We need the biaxial strain in the (010) plane that brings the density of SiGe2 (C2/m) to 4.354 g/cm³, within 0.005 g/cm³. Runs are made with Tersoff in LAMMPS. Runs are possible at -0.5, 0, +0.5 and +1 % only.

At −0.5 %, the first calculation gives 4.452 g/cm³. Current result: too high. From physics, stretching a crystal usually lowers its density. So the search moves to +0.5 %. Result: 4.386 g/cm³. A straight line through the last two runs reaches the target at about +0.98 %. The nearest available setting is +1 %. It gives 4.354 g/cm³. The result is close enough to 4.354 g/cm³. The search ends here, after three runs.